Among 9 crystals of two elements, one with a bulk modulus of 71.54 GPa, within 6.00 GPa, was to be found. Candidates were calculated one at a time with PBEsol in SIESTA.

The table below gives the mean nearest-neighbour distance for each candidate, as obtained in earlier calculations.

```
candidate           mean nearest-neighbour distance (Å)
Si5Ge3 (P-43m)                                    2.389
AlP (WC type)                                     2.553
BaSb2 (P6/mmm)                                    3.238
WO3 (P6/mmm)                                      1.906
TiC (zinc blende)                                 2.032
LaAs (P6_3/mmc)                                   2.975
KCl (rock salt)                                   3.128
CuCl (rock salt)                                  2.507
Ni3Pt (Cu3Au type)                                2.546
```

For crystals of two elements, a larger mean nearest-neighbour distance has been found in earlier results to go mostly with a lower bulk modulus. The choice was guided by this. For Si5Ge3, the first candidate, the bulk modulus came out as 81.13 GPa. Too high a result was obtained, and the next candidate, CuCl, was picked for its larger mean nearest-neighbour distance of 2.507 Å. Its result is 75.32 GPa. The target of 71.54 GPa is met within the tolerance, so this crystal is the one that was sought.